## Looking through crystals of space group Cm that contain phosphorus for the right band gap

The question was which of 12 crystals of space group Cm that contain phosphorus had a band gap of 1.5 eV, within 0.1 eV. We calculated the band gap one candidate at a time, with PBE+D3 in CP2K. Earlier calculations had already given us the volume per atom of all the candidates. They are listed here.

```
candidate       volume per atom (Å³)
AlIn2AsP2                      25.00
AlBP2                          15.78
Al3InSb2AsP                    26.95
Al5In3Sb4As2P2                 27.59
Al4As3P                        22.43
Al2InAs2P                      23.97
In2AsP                         27.53
Al2InAsP2                      23.13
Ga6Sb5P                        28.08
Al4Sb3P                        27.12
Al4SbAs2P                      23.92
Al3AsP2                        21.42
```

Among crystals of space group Cm that contain phosphorus, earlier results showed a larger volume per atom mostly going with a smaller band gap, and that guided which candidate we picked.

The search began with Al2InAs2P, at 1.3 eV. The value was too low. Next came Al4As3P, a crystal with a smaller volume per atom (22.43 Å³), and it gave 1.4 eV. That matched 1.5 eV, which made this the crystal we had been after.